# Adjusting the share of Pd replaced by Ni to obtain a given density of states near the Fermi level in La2Zn3Pd4Ge3 (P6/mmm)

I looked for the share of Pd replaced by Ni at which the density of states near the Fermi level of La2Zn3Pd4Ge3 (P6/mmm) reaches 0.488 states/eV per atom, within 0.005 states/eV per atom, by calculating it with r2SCAN in GPAW 26.7.0. I took the geometries from a prior relaxation with PBEsol. Only 0, 25, 50, 75 and 100 % can be used as settings.

A first run at 100 % results in 0.512 states/eV per atom.

First run: an extreme setting, and the value is too high. There is nothing further out in that direction, so the search moves the other way. 50 % gives 0.466 states/eV per atom.

Drawing a straight line through the two most recent results puts the target at roughly 74 %. The nearest setting I can use is 75 %. It gives 0.489 states/eV per atom.

The value is within the tolerance, so the search was complete after three runs.